Using HSE06@PBE in GPAW 26.7.0, we calculate the band gap of 9 crystals that contain arsenic one by one until a value of 1.87 eV, within 0.03 eV, turns up. These calculations start from structures that had already been relaxed with PBE. Below, each candidate appears with its mean atomic mass, which is already known.

| candidate | structure | mean atomic mass (u) |
|---|---|---|
| Al3In2As5 | C2 | 68.52 |
| MgSiAs2 | I-42d | 50.56 |
| CsBa2AsCl2 | P-6m2 | 92.23 |
| Al4In4SbAs3P4 | R3m | 64.85 |
| Al4In3As2P5 | Cm | 54.08 |
| AlGaIn2As3P | Pmm2 | 72.76 |
| Cs3RbPd2Bi2As2 | Amm2 | 126.48 |
| GaAlAs2 | C222 | 61.64 |
| Al5Sb3AsP | P1 | 60.61 |

We choose candidates with one rule in mind: in earlier results for crystals that contain arsenic, those with a higher mean atomic mass mostly had a smaller band gap.

1. For Al5Sb3AsP, the first crystal calculated, the band gap is 1.80 eV.
2. That's too low, so next is a crystal with a lower mean atomic mass: Al4In3As2P5, at 54.08 u. It gives 1.85 eV.

That matches the target within the tolerance. This crystal is the one we were looking for.